### Locating a target Young's modulus among crystals that contain indium

Among 13 crystals that contain indium, the one with a Young's modulus of 80 GPa, within 6 GPa, was sought. The Young's modulus was calculated for one candidate at a time at the PET-OMat-S+D3(BJ) level with UPET.

Values of the mean nearest-neighbour distance are available from earlier calculations for all candidates and are collected in the following table.

| candidate | structure | mean nearest-neighbour distance (Å) |
|---|---|---|
| InN | zinc blende | 2.17 |
| In7Sb3As3P | P1 | 2.66 |
| InP | zinc blende | 2.55 |
| Ga3In2N5 | R3m | 1.99 |
| Al2Ga5InAs8 | Cm | 2.47 |
| Ga3In3SbP5 | P31m | 2.44 |
| GaIn3Se2S2 | Pm | 2.51 |
| InAs | zinc blende | 2.65 |
| Sc2InN3 | I4/mmm | 2.22 |
| InS | C2/m | 2.55 |
| In4Cu4Te3SeS4 | P1 | 2.40 |
| Ga3InSb4 | P-4m2 | 2.68 |
| Mg2In2Te2Se3 | P-3m1 | 2.65 |

Earlier results for crystals that contain indium show that those with a larger mean nearest-neighbour distance mostly have a lower Young's modulus. This trend was used to guide the choice of candidates.

1. A value of 64 GPa was obtained for the first candidate, Ga3InSb4.
2. The result lay below the target. Accordingly, a candidate with a smaller mean nearest-neighbour distance was selected, namely InAs (2.65 Å), which gave 67 GPa.
3. Since the value fell short of the target, InP, with a smaller mean nearest-neighbour distance of 2.55 Å, was calculated next, yielding 78 GPa.

Agreement within the tolerance was thereby obtained, and the search among the crystals was ended after three runs.